Search among crystals that contain carbon for a target band gap

To identify which of 10 crystals that contain carbon had a band gap of 6.39 eV within 0.10 eV, the candidates were calculated individually with WC in SIESTA 5.4.2. Values of the mean atomic mass, already known for every candidate, are given in the table below.

| candidate | structure | mean atomic mass (u) |
|---|---|---|
| SiGePbC | R3m | 80 |
| TiVCN | P4/mmm | 31 |
| SiC | wurtzite | 20 |
| CaC2 | I4/mmm | 21 |
| NbW2MoC4 | Pmm2 | 76 |
| GeSnC2 | P-4m2 | 54 |
| ZrHfCN | Pm | 74 |
| PbCO3 | Pnma | 53 |
| Ta2CN | P4/nmm | 97 |
| CO2 | P4_12_12 | 15 |

Among crystals that contain carbon, a higher mean atomic mass had been found mostly to go with a smaller band gap in earlier results. The search made use of this trend.

1. Starting with NbW2MoC4, the calculation gave 0.00 eV.
2. The value lay below the target, so the search moved to a lower mean atomic mass. For SiC, with 20 u, the calculation gave 2.16 eV.
3. To raise the result, a candidate with a lower mean atomic mass was selected, namely CO2 (15 u). It gave 6.34 eV.

This crystal satisfied the requirement of 6.39 eV, and the search closed after three runs.